# Finding the right share of Se replaced by Te for a chosen Young's modulus in MgSe (rock salt)

At which share of Se replaced by Te does the Young's modulus of MgSe (rock salt) reach 105.8 GPa, within 2.0 GPa? Calculations with r2SCAN in the unnamed plane-wave code can answer this. Runs were possible at a fixed set of settings only. These were 0, 16.7, 66.7, 83.3 and 100 %.

The first run is at 66.7 %. It gives 89.6 GPa. The result is below the target. We need a second point to learn the direction. At 100 %, we get 83.2 GPa.

That step went the wrong way. So we try 16.7 %, on the other side. It gives 105.2 GPa. That is within the tolerance, and the search ends.